**Matching a target Young's modulus among crystals of three elements**

The task is to find, among 9 crystals of three elements, one with a Young's modulus of 87.1 GPa ± 5.0 GPa. Candidates are calculated one by one with SevenNet-l3i5 in SevenNet.

The candidates and their volumes per atom from earlier calculations are listed in the table.

| candidate | structure | volume per atom (Å³) |
|---|---|---|
| Ga3In4As7 | R3m | 27.14 |
| ZrNbN2 | P-6 | 12.44 |
| RbB3C5 | Amm2 | 14.82 |
| Mn2CoPt | P4/mmm | 13.66 |
| AlIn4P5 | R3m | 25.27 |
| Al6As5P | P31m | 22.98 |
| CdPbO3 | R32 | 14.63 |
| Cu2PtRh | R3m | 13.67 |
| ZrMoSe8 | P422 | 23.91 |

Earlier results on crystals of three elements give a trend. Where the volume per atom is larger, the Young's modulus is mostly lower. The choice of candidate follows it. The search starts with Mn2CoPt, whose Young's modulus is 175.2 GPa. This is above the target. A candidate with a larger volume per atom is needed, and ZrMoSe8 (23.91 Å³) is chosen. It gives 43.7 GPa. The result is below the target, so a crystal with a smaller volume per atom comes next. This is Al6As5P, with 22.98 Å³. Its result is 83.8 GPa. This crystal is the one sought. No further candidates need checking.